The task is to pick out, from 9 crystals of space group P2_1/c, one that has an effective hole mass of 2.548 mₑ within 0.080 mₑ. We calculate the effective hole mass for a single candidate at a time with PBEsol, run in VASP.

For each candidate we also know the band gap from previous calculations. These values are collected in the following table.

```
candidate,band gap (eV)
MgNb2O6,3.156
RuSbS,0.934
HfO2,3.958
Ge2O3,1.804
SrSnO2,1.527
BaSnS2,1.622
Sn2As2O7,2.100
LuYAl2O6,2.818
La2Se2O,2.022
```

We can let earlier results guide the search. Among crystals of space group P2_1/c, those with a larger band gap have mostly also shown a larger effective hole mass.

For BaSnS2, the first candidate, the result is 0.398 mₑ.

That falls short of the target, so we move to a larger band gap and calculate HfO2 (3.958 eV). The result is 2.551 mₑ.

This crystal therefore meets the target of 2.548 mₑ within the tolerance, and the search stops after two runs.